The aim is to determine the share of Si replaced by Ge at which the mean nearest-neighbour distance of MoSi2 (P6_222) reaches 2.6448 Å to within 0.0050 Å. The question is addressed through calculations with r2SCAN in VASP. Runs were possible at 0, 33.3, 50, 83.3 and 100 % only, and the discussion below is confined to these settings.

At 83.3 %, the initial calculation yields a value of 2.6145 Å. This value is below the target, and a single run does not reveal in which direction the setting should change. A second calculation is therefore made at 100 %, giving 2.6471 Å. This is sufficiently close to the target value of 2.6448 Å, and the search ends here. Interpolation between the calculated points indicates that exactly 2.6448 Å would correspond to a setting of about 98.8 %.